For TiH2 (fluorite), the mean nearest-neighbour distance depends on the share of Ti replaced by Nb. The aim is to find the setting that gives 1.9258 Å within a tolerance of 0.0009 Å, and MS2 calculations in VASP are used for this. Only a limited set of settings is available for the calculations, namely 0, 25, 50, 75 and 100 %.

The first run, at 50 %, gives 1.9236 Å. This is too low, and from a single run the direction of the next step cannot be known. A second run is therefore made at 25 %, giving 1.9165 Å.

As the last step led away from the target, the next run is placed on the other side, at 100 %, giving 1.9621 Å. Since the target falls between the values obtained at 50 % and 100 %, an intermediate setting, 75 %, is chosen. The result is 1.9282 Å. The target 1.9258 Å lies between the results for the neighbouring settings 50 % and 75 %, but neither result falls within the tolerance. The closest is obtained with 50 %, namely 1.9236 Å. A straight line between the two results reaches the target at about 62 %.